At which pressure does the lattice parameter c of Pb5Te4S (I4/mmm) reach 31.8394 Å, within 0.0200 Å? We answer this with PET-OMat-S calculations in UPET 0.3.1. We can only run the calculation at 0, 0.5, 1, 1.5 and 2 GPa. No other settings are available.

At 0 GPa, the first run gives 32.3003 Å.

The last run gives a value that is too high. The next setting follows from the fact that pressure usually shortens the lattice parameters. It is 0.5 GPa, and it gives 32.1727 Å.

Fit a straight line to the last two points. It predicts the target at about 1.81 GPa. So we try 2 GPa, which gives 31.8300 Å.

The result lies within the tolerance of the target value. We stop.